We want to know at which pressure the minimum direct gap of La2ScAlO6 (P4/mmm) comes to 3.418 eV, allowing 0.004 eV either way. r2SCAN+rVV10 calculations in VASP 6.6.1 will tell us. The crystal structures had been relaxed with PBE before these calculations. The settings you can choose from are 0, 2, 4, 6 and 8 GPa, and nothing in between can be run.

The first run, at 2 GPa, gives 3.442 eV. We are above the target. To find out which direction helps, we run at 0 GPa as well, which gives 3.420 eV. The result is within the tolerance, and the search is finished after two runs.